A search over crystals of three elements for a chosen net spin moment per atom

In this exercise we look among 15 crystals of three elements for one with a net spin moment per atom of 1.015 μB, within 0.070 μB. The net spin moment per atom is calculated for one candidate at a time with PBE in VASP 6.6.1.

The table below lists the mean nearest-neighbour distance of every candidate, taken from earlier calculations.

| candidate | mean nearest-neighbour distance (Å) |
|---|---|
| CdNiO2 (P4/mmm) | 2.27 |
| Fe3Ni2Pt (Cmmm) | 2.54 |
| MnCuO2 (P4/mmm) | 2.06 |
| Mn2ZnSe4 (spinel) | 2.51 |
| FeIrP (Amm2) | 2.26 |
| HfV3O8 (C2/m) | 1.94 |
| Fe2BSb (P2_1) | 2.17 |
| LiV2O4 (P2/m) | 2.00 |
| SrMnSi2 (I4/mmm) | 2.66 |
| Fe2CoNi (R3m) | 2.51 |
| SmAlGe (I4_1md) | 2.74 |
| KFe2Hg9 (P6/mmm) | 2.92 |
| Co3NiCu (Imm2) | 2.45 |
| TaCrC2 (R-3m) | 2.14 |
| Ti3VO8 (Cm) | 1.85 |

Earlier results for crystals of three elements show that those with a larger mean nearest-neighbour distance mostly have a larger net spin moment per atom, and we use this to guide the choice of candidates.

As a first candidate we take MnCuO2, which gives 0.000 μB.

The result lies below the target. Following the rule of thumb, we pick a crystal whose mean nearest-neighbour distance is larger, namely Fe3Ni2Pt (2.54 Å), and obtain 1.628 μB.

A straight line through the last two results puts the target at a mean nearest-neighbour distance of about 2.36 Å. Of the candidates left, CdNiO2 is closest, at 2.27 Å. It gives 0.000 μB.

From the last two results, a linear estimate gives a mean nearest-neighbour distance of roughly 2.44 Å. Among the candidates left, Co3NiCu is nearest with 2.45 Å. The result is 1.092 μB.

The results collected so far, read together with the rule behind the search, place the mean nearest-neighbour distance of the wanted crystal between 2.27 Å and 2.45 Å. Since no candidate that remains untried has a mean nearest-neighbour distance in that interval, the search stops here. The nearest value came from Co3NiCu, which gave 1.092 μB.